## Finding a crystal with a specified density among crystals of space group Pa-3

We screen 16 crystals of space group Pa-3 for a density of 5.0 g/cm³, with a tolerance of 0.3 g/cm³. Each calculation uses PBEsol in VASP 6.6.1 and treats a single candidate.

The table below lists the known mean atomic mass of each candidate.

| candidate | mean atomic mass (u) |
|---|---|
| RuTe2 | 118.8 |
| CdTe2 | 122.5 |
| PdP2 | 56.1 |
| GaSb | 95.7 |
| FeTe2 | 103.7 |
| MgH2 | 8.8 |
| MnN2O6 | 19.9 |
| SiO2 | 20.0 |
| CdSe2 | 90.1 |
| CdS2 | 58.8 |
| NiP2 | 40.2 |
| WAs2 | 111.2 |
| CdO2 | 48.1 |
| SnTe2 | 124.6 |
| NbAs2 | 80.9 |
| PtP2 | 85.7 |

Among crystals of space group Pa-3, those with a higher mean atomic mass mostly have a higher density, according to earlier results. The search uses this trend.

We compute WAs2 first and obtain 9.5 g/cm³.

This exceeds the target. The next candidate has a lower mean atomic mass. We choose SiO2, with 20.0 u, which yields 4.5 g/cm³.

The value lies below the target, so we move to a higher mean atomic mass. NiP2 has 40.2 u and gives 5.1 g/cm³.

The target, 5.0 g/cm³, is thus met by this crystal. In total the search took three runs.